# Screening crystals of three elements by formation energy

The goal is a formation energy of -0.6729 eV/atom, within 0.1000 eV/atom. There are 15 crystals of three elements to choose from, and each is calculated with LDA in GPAW only when needed.

Before starting, look at the volume per atom of the candidates, which earlier calculations provide:

\begin{tabular}{lrr}
\hline
candidate & structure & volume per atom (Å³) \\
\hline
Hg2SeS & P-4m2 & 26.3 \\
BaFe2As2 & I4/mmm & 18.5 \\
ZrTiN2 & P4/mmm & 10.4 \\
AgAuPd2 & Heusler & 15.3 \\
Ga3As2P & I-4m2 & 21.5 \\
LuNbO4 & P-4m2 & 10.7 \\
ZnBeS2 & P-4m2 & 16.1 \\
CaNi2Si2 & I4/mmm & 14.5 \\
ZnGeAs2 & I-42d & 21.7 \\
In3SbP2 & P3m1 & 27.3 \\
Cu3Ag3Sb2 & Pmm2 & 16.3 \\
BaTiO3 & cubic perovskite & 12.3 \\
ZnGeO3 & R-3 & 9.6 \\
YGaN2 & I-42d & 12.8 \\
Ge2Sn3C & P3m1 & 23.4 \\
\hline
\end{tabular}

In earlier results for crystals of three elements, crystals with a larger volume per atom mostly show a higher formation energy. That is the rule used here to select candidates.

We start with ZnGeAs2. Its formation energy comes out as -0.1327 eV/atom.

That is too high, so the next candidate should have a smaller volume per atom: BaFe2As2, with 18.5 Å³. It gives -0.6650 eV/atom.

The search among the candidates therefore ends with this crystal, whose result lies within the tolerance.